### The biaxial strain in the (001) plane at which TaNbP2 (Imm2) reaches a given mean nearest-neighbour distance

The runs below search for the biaxial strain in the (001) plane that gives TaNbP2 (Imm2) a mean nearest-neighbour distance of 2.5306 Å, allowing 0.0010 Å either way. They were done with PBE in GPAW. The settings covered by the runs are -2, -1, 0, +1 and +2 %. No other settings can be checked with this data.

Starting at 0 %, the calculation gives 2.5381 Å. We know that stretching a crystal usually moves its atoms apart. With the value so far too high, the next run is placed at -2 %. It gives 2.5175 Å. Drawing a straight line through the last two results puts the target near -0.7 %. The closest setting that can be used is -1 %, and it gives 2.5308 Å. Since this falls within the tolerance, the search is complete.